At which pressure would the mean nearest-neighbour distance of TiVSi2 (Cmmm) come to 2.497 Å, within 0.002 Å? We answered this with RPBE runs in VASP 6.6.1. The available runs covered 0, 4, 8 and 12 GPa and no other settings.

A first run at 0 GPa gave 2.537 Å. Because pressure usually brings the atoms closer together, and the value so far was too high, we moved to 4 GPa. It gave 2.522 Å. Following a straight line through the previous two runs to about 10.7 GPa, we ran at the nearest setting, 12 GPa, and obtained 2.496 Å. The value was within the tolerance, which ended the search.